# TiMoH (Cm): adjusting biaxial strain in the (100) plane to reach a required density

The task is to find the biaxial strain in the (100) plane at which TiMoH (Cm) has a density of 7.088 g/cm³, to within 0.010 g/cm³. Calculations with MACE-MPA-0, run in MACE, are used for this. For this question, the available settings are -2.4, -1.6, -0.8 and 0 % only.

A first calculation at 0 % gives 6.891 g/cm³.

Result so far: too low. Physical basis for the next step: stretching a crystal usually lowers its density. Next setting: -0.8 %, giving 6.957 g/cm³.

From a linear estimate based on the last two runs, the target should be reached at roughly -2.39 %. The nearest available setting is -2.4 %, so the next run is made there. It gives 7.087 g/cm³.

This agrees with the target of 7.088 g/cm³ to within the tolerance, which ends the search after three runs.